Using MACE-MPA-0 in MACE, we calculate the formation energy of 9 crystals of space group I-42d one after another until one reaches −2.03 eV/atom within 0.07 eV/atom. We collect the volume per atom of the candidates, taken from earlier calculations, in the following table.

| candidate | volume per atom (Å³) |
|---|---|
| SnO2 | 22.94 |
| BeCuO2 | 8.99 |
| RbPH2O4 | 13.57 |
| CuBO2 | 8.46 |
| ZnSnSb2 | 32.19 |
| GeS2 | 25.34 |
| LiGaSe2 | 24.19 |
| BeSnP2 | 20.01 |
| LiBO2 | 7.43 |

For crystals of space group I-42d, earlier results link a larger volume per atom to a higher formation energy in most cases, which directs the search.

1. The first candidate, ZnSnSb2, gives −0.06 eV/atom.
2. Being above the target, this points to a crystal with a smaller volume per atom, and RbPH2O4, at 13.57 Å³, yields −2.01 eV/atom.

This crystal meets the requirement, and no further candidates need checking.